**BN (P-6m2): minimum optical phonon frequency against pressure**

Aim: find the pressure at which BN (P-6m2) has a minimum optical phonon frequency of 61 cm⁻¹, within 1 cm⁻¹, using rev-vdW-DF2 in Quantum ESPRESSO. Settings are limited to 0, 0.5, 1 and 1.5 GPa.

The first run, at 0 GPa, gives 52 cm⁻¹. The opening run took the outermost setting and fell short of the target. This leaves a single direction open. Moving to 1 GPa gives 58 cm⁻¹. A straight line through the last two runs reaches the target at about 1.50 GPa. The nearest available setting, 1.5 GPa, gives 61 cm⁻¹. That is close enough to the target of 61 cm⁻¹, and the search stops after three runs.

Below are all runs from this page, in the order they were made.

| pressure (GPa) | min. optical phonon at Γ (cm⁻¹) |
|---|---|
| 0 | 52 |
| 1 | 58 |
| 1.5 | 61 |